Search among crystals that contain silicon for a crystal with a prescribed band gap

The aim was to identify, among 14 crystals that contain silicon, a crystal whose band gap equals 2.032 eV to within 0.200 eV. Calculations at the HSE06@PBE level were run with GPAW for one candidate at a time. Prior to these calculations, the structures were relaxed with PBE.

The table below gives the previously known mean atomic mass of each candidate.

| candidate | structure | mean atomic mass (u) |
|---|---|---|
| SiGe2SnO8 | Immm | 35.0 |
| TaSi2AsO8 | I-4m2 | 36.7 |
| ZrSi2GeO8 | I-4m2 | 29.0 |
| Mg2SiO4 | I4/mmm | 20.1 |
| SiO2 | P4_12_12 | 20.0 |
| HfSiC2 | R3m | 57.6 |
| K2Si2Sn2O7 | P-3m1 | 37.2 |
| Si9Ge3N16 | P1 | 24.8 |
| Si2SnCO8 | C2 | 26.2 |
| SiC | zinc blende | 20.0 |
| Li6WSiO8 | Pm | 23.8 |
| Si3GeO8 | P2/m | 23.7 |
| ZrSi2N4 | Cc | 29.1 |
| Li8SiGeO8 | Amm2 | 15.8 |

For crystals that contain silicon, it was found earlier that the band gap is mostly smaller where the mean atomic mass is higher. This trend is used in selecting candidates.

The calculations began with TaSi2AsO8, whose band gap came out as 3.655 eV. Since the last result was too high, a candidate with a higher mean atomic mass was taken. For HfSiC2 (57.6 u), 2.065 eV was obtained. This crystal meets the tolerance and is recorded as the result of the search, which required two runs.